One of 9 crystals of space group R3m that contain silicon with an elastic constant C13 of 146.3 GPa, within a tolerance of 5.0 GPa, is sought. The candidates are calculated in turn with PET-OMat-S, using UPET.

Values of the formation energy are available from earlier calculations for all candidates and are summarised in the following table.

| candidate | formation energy (eV/atom) |
|---|---|
| TaSi7C8 | -0.1653 |
| SiGePb2 | 0.3548 |
| TiWSiC | -0.3570 |
| CoPtRu2Si8 | -0.3767 |
| CoNiPdPtSi8 | -0.3528 |
| TiCrSiC | -0.4082 |
| Si5Sn2 | 0.1399 |
| TiMoSiC | -0.4426 |
| LiFe3Co3SiGe3 | -0.2337 |

The choice is guided by a trend seen in earlier results for crystals of space group R3m that contain silicon: among them, a higher formation energy mostly goes with a lower elastic constant C13.

As the first candidate, Si5Sn2 is taken. Its elastic constant C13 comes out as 31.5 GPa. The value is too low. The next candidate is therefore TiMoSiC, whose formation energy is lower, at -0.4426 eV/atom, and for which 150.2 GPa is obtained. This crystal meets the target of 146.3 GPa within the tolerance and is thus the one that was sought. The search required two runs.